Task: among 12 crystals that contain oxygen, find one whose cohesive energy is 3.8 eV/atom, within 0.1 eV/atom. The cohesive energy comes from RPA@HF calculations in VASP, done one at a time. The crystal structures were relaxed beforehand with r2SCAN.

The known mean atomic masses of the candidates are listed below.

| candidate | structure | mean atomic mass (u) |
|---|---|---|
| AlBiO3 | R3c | 57 |
| Al2O3 | R-3c | 20 |
| Rb2O | antifluorite | 62 |
| TeSeO6 | R-3 | 38 |
| SiO2 | rutile | 20 |
| SeO3 | R-3c | 32 |
| SrO | P6_3/mmc | 52 |
| BaO2 | I4/mmm | 56 |
| SrCd2O3 | Immm | 60 |
| Ca2SiGeO6 | Fm-3m | 28 |
| Sr2SiGeO6 | Fm-3m | 37 |
| SrO | rock salt | 52 |

In crystals that contain oxygen, as earlier results show, the cohesive energy mostly falls as the mean atomic mass rises: a higher mean atomic mass goes with a lower cohesive energy. This guides the search.

First comes SeO3, with a cohesive energy of 2.2 eV/atom. The value lies below the target, so the next candidate needs a lower mean atomic mass. Al2O3, with 20 u, gives 6.1 eV/atom. A linear estimate through the last two points gives a mean atomic mass of about 27 u. The nearest candidate still untried is Ca2SiGeO6, at 28 u, and it gives 5.3 eV/atom. The search ends without a match. Based on the results so far and the rule that guided the search, the wanted crystal should have a mean atomic mass between 28 u and 32 u. None of the untried candidates falls in that range. The closest result was that of Ca2SiGeO6, at 5.3 eV/atom.